**Share of B replaced by C needed for the target lattice parameter a of ThTiB4 (Cmmm)**

Goal: the share of B replaced by C at which the lattice parameter a of ThTiB4 (Cmmm) reaches 7.5820 Å, within 0.0070 Å. Calculations with r2SCAN in the unnamed code answer this. The available settings are limited to 0, 3.12, 6.25 and 12.5 %.

Starting at 3.12 % gives 7.5609 Å.

This is too low, and one run does not show which way to go, so a second run follows at 0 %. It gives 7.5940 Å. Neither 0 % nor 3.12 %, adjacent among the available settings, comes within tolerance of the target, although 7.5820 Å lies between their results. The nearer one is 0 % (7.5940 Å). Interpolating linearly, the target would be reached at about 1.1 %.